For SiC (P6_3mc), the biaxial strain in the (0001) plane giving a mean nearest-neighbour distance of 1.876 Å within 0.001 Å is sought through PBEsol calculations in CP2K 2026.2. Runs are available at -1, -0.5, 0, +0.5 and +1 % and at no intermediate values.

The first run, at 0 %, gives 1.890 Å. Because stretching a crystal usually moves its atoms apart, a result that is too high points to -0.5 % as the next setting. This run gives 1.883 Å. Following a straight line through the latest pair of runs points to roughly -1.00 %. The calculation at -1 % returns 1.876 Å. Agreement with the target of 1.876 Å is within the tolerance, which concludes the search after three runs.